Matching a wanted electron affinity within films with (010) faces that contain oxygen

Question: which of 13 films with (010) faces that contain oxygen has an electron affinity of 3.555 eV, within 0.100 eV? The electron affinity is calculated one candidate at a time with PBE in Quantum ESPRESSO. Earlier calculations give the band gap of each candidate:

```
candidate       crystal structure                    film  band gap (eV)
YTaO4(010)                   C2/c                  16.6 Å            3.6
HfSiO4(010)                  Cmmm                   9.8 Å            1.2
MgBe3O4(010)                   Cm                   7.1 Å            3.9
YNbO4(010)                   C2/c                   5.5 Å            4.0
MgV2O6(010)                  C2/m                   5.2 Å            2.5
ZrTiO4(010)                    Pc                  10.0 Å            2.9
TiSnO4(010)                     –  10 Å, O at the surface            1.5
Li2TaNbO6(010)               Amm2                   6.6 Å            3.9
TaGaO4(010)                Pmc2_1                  10.0 Å            2.9
AlInCu2O4(010)               C2/m                   4.6 Å            0.4
Al2CO(010)                   Ima2                   7.8 Å            0.6
TiO2(010)                    Pnma                   3.8 Å            3.6
ZrO2(010)                       –  10 Å, O at the surface            3.2
```

Earlier results for films with (010) faces that contain oxygen show that those with a larger band gap mostly have a smaller electron affinity. This guides the choice of the next candidate.

Run 1, ZrTiO4(010): 4.237 eV.

Above target. Next is MgBe3O4(010), with a larger band gap of 3.9 eV: 1.903 eV.

Drawing a straight line through the last two results gives about 3.2 eV for the band gap. Of those left, ZrO2(010) (3.2 eV) is nearest: 3.771 eV.

The result is too high. Moving to a larger band gap, YTaO4(010) at 3.6 eV gives 3.508 eV.

That is within the tolerance around the target of 3.555 eV, so this crystal is the answer. The search took four runs.